The goal is a longitudinal speed of sound of 9.7 km/s, to within 0.1 km/s, among 16 crystals that contain aluminium. Candidates are calculated one after another with PBEsol in VASP 6.6.1. The volume per atom of each candidate is known from earlier calculations:

```
candidate              volume per atom (Å³)
ZnAlCo (half-Heusler)                 14.42
ZnAlRh2 (P4/mmm)                      13.11
LiAlAu2 (Heusler)                     14.91
AlS (Pnnm)                            22.57
CrAlFe2 (Heusler)                     10.95
TiAlCu (P3m1)                         14.43
AlCuIr2 (P3m1)                        13.51
AlIn3Sb2P2 (Cmm2)                     28.32
AlIn5P6 (P-4m2)                       24.47
Al3As2P (P3m1)                        22.08
GaAlP2 (I-42d)                        20.30
MnAlFe2 (Heusler)                     10.98
Al5GaN6 (R3)                          10.61
Sr2NbAlO6 (P4/mmm)                    11.95
AlGa2Sb3 (P3m1)                       28.81
AlIn2N3 (P3m1)                        13.77
```

The volume per atom serves as a guide here, since earlier results for crystals that contain aluminium show that a larger volume per atom mostly comes with a lower longitudinal speed of sound.

We start with CrAlFe2 and obtain 7.4 km/s. The value falls short of the target, so the next candidate has a smaller volume per atom. Al5GaN6, at 10.61 Å³, gives 9.7 km/s. It meets the target 9.7 km/s, and the search ends with this crystal.